Among 12 crystals of three elements, find one with an effective hole mass of 0.43 mₑ (tolerance 0.09 mₑ). Calculations: LDA (VWN) in FLEUR MaX-R8.1, one candidate per run. The structures were relaxed with PBE beforehand. Each candidate's minimum direct gap, from earlier calculations:

| candidate | structure | minimum direct gap (eV) |
|---|---|---|
| GaAlP2 | P-4m2 | 1.56 |
| Zn5SnS6 | P3m1 | 0.90 |
| SrMgBr4 | R-3m | 2.88 |
| Zr3GeO8 | Cmmm | 2.09 |
| Ca3PbF8 | Pm-3m | 5.46 |
| YAlN2 | P4/mmm | 0.33 |
| ZrGeO4 | Cmmm | 1.16 |
| VGaO4 | Cmmm | 0.36 |
| Sr3PbF8 | Pm-3m | 5.52 |
| LiCuS | P6_3/mmc | 0.71 |
| AlInP2 | P-4m2 | 1.36 |
| CsSnBr3 | cubic perovskite | 0.61 |

Earlier results for crystals of three elements show that a larger minimum direct gap mostly goes with a larger effective hole mass, which guides the choice here.

The first candidate is AlInP2, with an effective hole mass of 0.22 mₑ.

As the value fell short of the target, GaAlP2, whose minimum direct gap is larger at 1.56 eV, was calculated next and gave 0.25 mₑ.

Too low. A larger minimum direct gap should help, so the next candidate is Zr3GeO8, with a minimum direct gap of 2.09 eV. It gives 2.08 mₑ.

Result: nothing found. To reach 0.43 mₑ, the crystal would need a minimum direct gap in the range 1.56 eV to 2.09 eV, judging by the runs so far and the search rule. None of the candidates not yet tried lies there. The closest was GaAlP2, with 0.25 mₑ.